# Choosing among crystals that contain lithium to match a set band gap

Using PBEsol in Quantum ESPRESSO, we look through 11 crystals that contain lithium one by one for a band gap of 3.431 eV, within 0.100 eV. For the structures, we used geometries relaxed with LDA.

Below, each candidate is listed with its known mean atomic mass.

| candidate | mean atomic mass (u) |
|---|---|
| LiLaSb2O7 (I-4m2) | 45.6 |
| LiNbO3 (R3c) | 29.6 |
| LiCdAu2Pt4 (Pmmm) | 161.7 |
| RbBaLi2Se4 (I4mm) | 69.1 |
| Li2TaVO6 (R3) | 34.2 |
| LiAlO2 (R-3m) | 16.5 |
| LiCdAu2Pd4 (Pmmm) | 117.4 |
| LiNbO3 (R-3c) | 29.6 |
| RbLi2PbSe4 (I4mm) | 77.8 |
| Li2TaSbO6 (R3) | 41.3 |
| Li4HgRh2Si (R3m) | 57.8 |

For crystals that contain lithium, previous results suggest that the band gap is usually smaller when the mean atomic mass is higher. This steers the search.

A first calculation, for LiLaSb2O7, yields a band gap of 0.356 eV. Too low, then, so we look for a lower mean atomic mass and pick LiAlO2 (16.5 u). The result is 6.718 eV. The result is too high. Choosing a higher mean atomic mass, we take Li2TaVO6, whose mean atomic mass is 34.2 u, and get 2.417 eV. The value falls short of the target, which points to a lower mean atomic mass. The next candidate is LiNbO3 (R3c), with 29.6 u, giving 3.486 eV. This is the crystal in question, found after four runs.